For TiWSe2S2 (P-6m2), we look for the biaxial strain in the (0001) plane that brings the strain normal to the plane to 0.46 %, within 0.10 %. Each setting is calculated with r2SCAN+D3(BJ), using VASP. Only the following settings can be run: -2.4, -1.2, +1.2 and +2.4 %.

Run 1 is at +2.4 %. It gives −0.92 %. So far the result is too low. From physics we know that a crystal that is stretched in a plane usually gets thinner across it. Following that, the next run is at +1.2 %, which gives −0.46 %. From the last two results, a straight line meets the target at roughly −1.2 %. The run at −1.2 %, the closest available, gives 0.52 %. This is within the tolerance, so the search stops here.

The table below lists all runs described above, in the order in which they were made.

```
strain (%)  normal strain (%)
2.4                     −0.92
1.2                     −0.46
−1.2                     0.52
```